Target net spin moment per atom for AlFe (CsCl type): search over thickness of a film with (110) faces

For AlFe (CsCl type), the thickness of a film with (110) faces giving a net spin moment per atom of 0.65 μB within 0.02 μB is located by calculations with PW91 in GPAW 26.7.0 with local orbitals. Prior to these calculations, the structures were relaxed with PBEsol. Calculations are available only at the following settings: 4, 6, 8 and 10.1 Å.

The first run, at 4 Å, gives 0.99 μB.
The first run used the extreme setting at one end of the available range, and its value was already too high. Only settings on one side of it could therefore bring the value down, and the next run used 8 Å, which gave 0.65 μB.
This is within the tolerance, and the search was stopped after two runs.